**Setting the maximum atomic spin moment of Mn2Cu3 (C2/m) by adjusting the biaxial strain in the (001) plane**

The aim is to find the biaxial strain in the (001) plane giving Mn2Cu3 (C2/m) a maximum atomic spin moment of 3.102 μB, accurate to 0.005 μB. Each run is a PBEsol calculation in VASP. We can run calculations at 0, +1, +2 and +3 % and at no other settings.

The first run, at +3 %, gives 3.127 μB. The first run used the setting at one end of the range, and its value came out too high. That leaves only the settings on one side, so +2 % is tried next. It gives 3.099 μB.

That is within the tolerance, and the search is complete. An interpolation between the runs puts exactly 3.102 μB at roughly +2.11 %.